## Selecting among crystals of three elements by transverse speed of sound

Out of 13 crystals of three elements, one with a transverse speed of sound of 3.6 km/s is wanted, within 0.2 km/s. The transverse speed of sound of each candidate is calculated separately, with PET-OMAD-S+D3(BJ) in UPET 0.3.1. Previous calculations provide the volume per atom for all candidates, summarised here.

```
candidate  structure  volume per atom (Å³)
Al3In2As5       Imm2                  24.1
Si7SnC8           Pm                  10.8
In5BiSb4         R3m                  34.0
Si7SnC8          R3m                  10.8
B4As3N         P-43m                  11.2
AlGa5N6           Cm                  11.0
ZnHgSe2         P3m1                  24.6
ZrSi5C6         P31m                  11.0
YAl4N5          I4/m                   9.5
Zr3Si3N8          C2                  11.5
Si4GeC5          R3m                  10.5
BaAg2S2        P-3m1                  21.9
TaNb3P4           Cc                  15.0
```

In earlier results for crystals of three elements, the volume per atom and the transverse speed of sound mostly move in opposite directions, so that a larger volume per atom tends to mean a lower transverse speed of sound. The candidates are picked with this in mind.

1. We start with Si4GeC5, which gives 6.6 km/s.
2. That is too high. A candidate with a larger volume per atom is needed, so BaAg2S2 (21.9 Å³) comes next and gives 1.7 km/s.
3. A linear estimate from the last two results places the target near a volume per atom of 17.5 Å³. The closest remaining candidate is TaNb3P4 (15.0 Å³), which gives 3.6 km/s.

This is the crystal the search was looking for.